Calculations with PBEsol in VASP 6.6.1 serve to establish the biaxial strain in the (0001) plane at which MgZn4S5 (R3m) attains a density of 3.657 g/cm³, within 0.010 g/cm³. The available runs are restricted to the settings -3, -1.5, 0, +1.5 and +3 %.

A first calculation at 0 % gives 3.730 g/cm³.
It is known that stretching a crystal usually lowers its density. With the present value too high, the appropriate next setting is +3 %, and it gives 3.586 g/cm³.
From the last two runs, a linear estimate puts the target at approximately +1.5 %. The next run is therefore at +1.5 %, the nearest setting available, and gives 3.657 g/cm³.
This meets the target within the tolerance, and the search is concluded.